The question is which biaxial strain in the (010) plane brings the density of Si3Ge3N8 (C2) to 4.507 g/cm³, within 0.008 g/cm³. Each run uses PBE in VASP. Runs can be made at -1.2, 0, +1.2 and +2.4 % and at no other settings.

The first run, at 0 %, gives 4.614 g/cm³.
The value so far is too high. Since stretching a crystal usually lowers its density, the next run uses +2.4 %, which gives 4.510 g/cm³.
That is close enough to 4.507 g/cm³, within tolerance, so no further run is made.